Target: a bulk modulus of 264.6 GPa, within 6.0 GPa, among 11 crystals that contain tantalum. Candidates are computed one by one using PET-OMat-S in UPET.

The table lists the formation energy of each candidate, taken from earlier calculations.

```json
[
  {"candidate": "TiTaSi (P3_212)", "formation energy (eV/atom)": -0.41},
  {"candidate": "TaNbVCN2 (Pm)", "formation energy (eV/atom)": -0.71},
  {"candidate": "TaW2Ge6 (C222)", "formation energy (eV/atom)": 0.03},
  {"candidate": "TaWMo2N2 (P4mm)", "formation energy (eV/atom)": -0.45},
  {"candidate": "TaNiSi2 (Pmm2)", "formation energy (eV/atom)": -0.28},
  {"candidate": "TaMoN2 (P-6)", "formation energy (eV/atom)": -0.81},
  {"candidate": "Ta3VB4 (Pm)", "formation energy (eV/atom)": -0.79},
  {"candidate": "TaNbMoP3 (P3m1)", "formation energy (eV/atom)": -0.85},
  {"candidate": "Ta4As3P (C2)", "formation energy (eV/atom)": -0.61},
  {"candidate": "TaW3 (Ama2)", "formation energy (eV/atom)": 0.06},
  {"candidate": "ZrTaW2Si8 (C222)", "formation energy (eV/atom)": -0.36}
]
```

Among crystals that contain tantalum, a higher formation energy has mostly gone with a lower bulk modulus in earlier results. The choice follows this. The search begins with Ta3VB4, at 276.9 GPa. Since the value is too high, we pick TaNbVCN2 with its higher formation energy (−0.71 eV/atom) and obtain 264.1 GPa. That matches 264.6 GPa within tolerance, and this crystal is the one looked for, found after two runs.